Using LDA in FLEUR, we searched for the strain along [100] under uniaxial stress at which the Fermi velocity of Al3Cu (C2/m) equalled 11.027 ×10⁵ m/s within 0.009 ×10⁵ m/s. Before these calculations, the crystal structures had been relaxed with PBEsol. The available settings were -1.2, 0, +1.2 and +2.4 %, and no calculations were made between or beyond them.

At -1.2 %, the first calculation gave 11.207 ×10⁵ m/s. With the first run at the end of the available range and its result too high, every remaining candidate lay on one side. We took 0 % next and obtained 11.089 ×10⁵ m/s. The last step went the right way but not far enough, so the next run was made further on, at +1.2 %. It gave 11.060 ×10⁵ m/s. The linear estimate from the last two runs was about +2.6 %. The closest setting available was +2.4 %, and it gave 11.027 ×10⁵ m/s. With the result inside the tolerance around the target of 11.027 ×10⁵ m/s, the search finished after four runs.